### Search over strain along [110] under uniaxial stress for a set volume per atom of LaCu2Si2 (I4/mmm)

The volume per atom of LaCu2Si2 (I4/mmm) should come to 16.51 Å³ (tolerance 0.02 Å³). The strain along [110] under uniaxial stress is varied, and each setting is calculated with LDA in CP2K 2026.2. Calculations are limited to 0, +1.5, +3 and +4.5 %.

Run 1, at +4.5 %, yields 16.63 Å³. So far the value is too high. Known from physics: stretching a crystal usually gives it more volume. Next run uses +1.5 % and gives 16.42 Å³. Drawing a straight line through the two latest results points to roughly +2.8 %. At +3 %, the nearest setting, the value is 16.52 Å³. Close enough to 16.51 Å³. Stopped after three runs.